Target: a mean nearest-neighbour distance of 2.366 Å for Si15Ge (Amm2), within 0.001 Å. The setting varied is biaxial strain in the (010) plane, and the mean nearest-neighbour distance is calculated with r2SCAN using VASP. Runs are available only at 0, +0.5, +1 and +1.5 %.

Starting at 0 % yields 2.355 Å. Current result: too low. It is known that stretching a crystal usually moves its atoms apart. That points to +1 %, which gives 2.363 Å.

A straight line through the last two runs reaches the target at about +1.38 %. The nearest available setting is +1.5 %, which gives 2.366 Å. The result meets the target (2.366 Å) within tolerance. Search complete.